Dependence of the electron affinity of HfO2 (Pnma) on thickness of a film with (010) faces

At which thickness of a film with (010) faces does the electron affinity of HfO2 (Pnma) reach 3.34 eV, within 0.03 eV? r2SCAN calculations in the unnamed plane-wave code are used to find out. Runs are available only at 4.9, 6.6, 8.2 and 9.9 Å.

At 6.6 Å, the starting point, the result is 2.90 eV. The value falls short of the target. With a single point the direction is unknown, so the next run is at 8.2 Å, giving 3.02 eV.

The step helped but did not suffice. At 9.9 Å, further along, the result is 3.35 eV. This is within the tolerance, and the search ends.